To find the biaxial strain in the (001) plane that brings the effective electron mass of SrHfAl2O6 (Imm2) to 1.166 mₑ (within 0.004 mₑ), I ran a series of PBE calculations in CP2K 2026.2. Keep in mind that I can only compute at -1.6, -0.8, 0, +0.8 and +1.6 %.

First I tried 0 %. That gives 1.185 mₑ. This is above the target, but one run isn't enough to know where to go, so the second run was at +0.8 %, giving 1.208 mₑ. The straight line through the last two results hits the target around -0.66 %. The closest setting is -0.8 %, and that gives 1.168 mₑ. This is close enough to 1.166 mₑ, so no further runs were needed.